Volume per atom of ZnS (P6_3mc) as a function of strain along [0001] under uniaxial stress

Target: a volume per atom of 19.582 Å³ for ZnS (P6_3mc), within 0.020 Å³. Setting: strain along [0001] under uniaxial stress. Method: r2SCAN in the unnamed plane-wave code. The available settings are limited to 0, +1.5, +3 and +4.5 %.

The first run, at +1.5 %, gives 19.725 Å³. The current value is too high. It is known that stretching a crystal usually gives it more volume, so 0 % is the sensible next setting. It gives 19.569 Å³. That is within tolerance of the target, so the search stops here after two runs.